### Density of Al3Ga2InAs6 (Cm) as a function of share of As replaced by P

The share of As replaced by P is sought at which the density of Al3Ga2InAs6 (Cm) comes to 4.0 g/cm³, within 0.1 g/cm³. The density is calculated with r2SCAN in the unnamed plane-wave code. The admissible settings are 0, 16.7, 66.7, 83.3 and 100 %, and no others.

Starting at 100 %: 3.4 g/cm³. Since the first run already sat at an end of the range and came out too low, every remaining candidate lies on one side of it. Next: 66.7 %. Result: 3.8 g/cm³. The step helped but fell short. Going further, to 0 %, gives 4.6 g/cm³. Between 0 % and 66.7 % the result crosses the target. Run at 16.7 %: 4.4 g/cm³. The available settings do not reach 4.0 g/cm³ within the tolerance. The bracketing neighbours are 16.7 % and 66.7 %, and the closer of the two is 66.7 %, with 3.8 g/cm³. Joining the two results by a straight line, the target corresponds to about 50 %.

The runs, in order of execution:

| share replaced (%) | density (g/cm³) |
|---|---|
| 100 | 3.4 |
| 66.7 | 3.8 |
| 0 | 4.6 |
| 16.7 | 4.4 |